Finding the pressure at which CaCO3 (R-3c) reaches a target mean nearest-neighbour distance

At which pressure the mean nearest-neighbour distance of CaCO3 (R-3c) comes to 1.4637 Å, within 0.0020 Å, is settled here by calculations with r2SCAN+rVV10 in VASP. Only the settings 0, 5, 10 and 20 GPa were available for the runs.

With 0 GPa as the first setting, the result is 1.5032 Å. It is known that pressure usually brings the atoms closer together. With the present value too high, the next run therefore uses 10 GPa, which yields 1.4803 Å. A straight line through the last two runs reaches the target at about 17.2 GPa. The nearest available setting is 20 GPa, and it gives 1.4649 Å. The run at 20 GPa, with 1.4649 Å, meets the target of 1.4637 Å. In all, three runs were needed.